Y3InN4 (R-3m), mean nearest-neighbour distance. Want 2.3924 Å, within 0.0007 Å. Will scan strain along [0001] under uniaxial stress. PBEsol calculations in VASP. We can compute at -2.4, -1.6, -0.8 and 0 % and at no other settings.

First calculation at -2.4 % gives 2.3846 Å. Value too low at this point. Stretching a crystal usually moves its atoms apart, so we try -0.8 % next. The run gives 2.3908 Å.

Still short of target. Pushed on to 0 %. Result is 2.3943 Å. There is no setting that works. -0.8 % gives a result on one side of 2.3924 Å, 0 % on the other. Both are outside the tolerance. We keep -0.8 %, with 2.3908 Å, as the closest. Between the two, a straight line reaches the target at about -0.43 %.